Here the aim is to adjust the biaxial strain in the (0001) plane until the volume per atom of Zn3HgS4 (P3m1) comes within 0.050 Å³ of 20.359 Å³. Each run is a calculation with PBEsol in the unnamed plane-wave code. Only the settings -2, -1, 0, +1 and +2 % are available for the calculations.

To begin with, we try +2 %, and the result is 21.146 Å³. The value so far is too high. We know that stretching a crystal usually gives it more volume, so the next setting to try is +1 %. It gives 20.876 Å³. The last two runs define a straight line, which crosses the target at approximately -0.9 %. At the nearest available setting, -1 %, we obtain 20.340 Å³. Since this value is close enough to the target of 20.359 Å³, the search is complete. It took three runs.

Each run mentioned in this section appears in the table below, in chronological order.

| strain (%) | volume per atom (Å³) |
|---|---|
| 2 | 21.146 |
| 1 | 20.876 |
| -1 | 20.340 |